Adjusting biaxial strain in the (001) plane to reach a set volume per atom in Mo4Se7S (Pm)

At which biaxial strain in the (001) plane would the volume per atom of Mo4Se7S (Pm) come to 19.708 Å³, within 0.090 Å³? This was determined by r2SCAN+D3(BJ) calculations in VASP. Calculations could be carried out only at -3, -1.5, 0, +1.5 and +3 %.

Starting at +1.5 %, the calculated value was 20.618 Å³. The current value was too high, and stretching a crystal usually gives it more volume. Accordingly, -1.5 % was chosen as the next setting. Its run gave 19.672 Å³. The tolerance was met at this point, and the search ended.